Using PBEsol in Quantum ESPRESSO, I calculate the density of states near the Fermi level of one candidate at a time, looking among 10 crystals that contain titanium for a value of 1.05 states/eV per atom within 0.03 states/eV per atom. Known volumes per atom from earlier calculations, one per candidate:

| candidate | structure | volume per atom (Å³) |
|---|---|---|
| Zr2Ti2CN3 | R-3m | 10.8 |
| Ti5C2N3 | C2/m | 9.5 |
| Ti2MoCN2 | P3m1 | 9.6 |
| TiWN2 | P3m1 | 11.6 |
| Ti2Nb3N5 | I4/mmm | 10.1 |
| MgTi | P4/mmm | 18.8 |
| Ti2Ni | antifluorite | 16.0 |
| Ti2V2Si3Ge | Pmm2 | 13.7 |
| Ti2AsC | R-3m | 13.1 |
| Ti4AlGaC2 | P-6m2 | 13.5 |

For crystals that contain titanium, earlier results show volume per atom and density of states near the Fermi level mostly rising together: a larger volume per atom usually means a higher density of states near the Fermi level. I pick candidates accordingly.

The first candidate is Ti5C2N3, and its density of states near the Fermi level comes out as 0.33 states/eV per atom.

Since the value falls short, I move to a larger volume per atom and choose Ti4AlGaC2 (13.5 Å³). The result is 0.33 states/eV per atom.

The result is below the target. Next is MgTi, whose volume per atom is larger at 18.8 Å³. It gives 1.06 states/eV per atom.

It matches the target of 1.05 states/eV per atom, and I stop after three runs.